The question is at which pressure the minimum direct gap of WSiO5 (I4mm) reaches 1.661 eV, within 0.020 eV, and PBEsol calculations in SIESTA are used to find it. Runs are only possible at 0, 5, 10, 15 and 20 GPa, so the answer has to come from one of those settings.

Starting at 20 GPa, the calculation yields 1.966 eV. The first run used the setting at the very end of the range, and its result was too high, so the search continued with the settings on the only side left, beginning with 15 GPa. It gave 1.882 eV. A linear estimate from the last two results points to roughly 1.8 GPa. Running at 0 GPa, the nearest setting to that, gives 1.654 eV. That meets the target within the tolerance, so we can stop here.